At which biaxial strain in the (010) plane does the in-plane stress of Li2Pd7Pt7 (Cm) come to 4.43 GPa, within 0.40 GPa? I tried to answer this with PET-OMat-S calculations in UPET. The settings available to me were limited to -1.6, -0.8, +0.8 and +1.6 %.

At +0.8 %, the result is 2.20 GPa. So far the value was too low. It is well established that more stretching needs more tensile stress, so the next setting to try was +1.6 %, and it gave 4.37 GPa. That is close enough to the target of 4.43 GPa, so the search ends after two runs.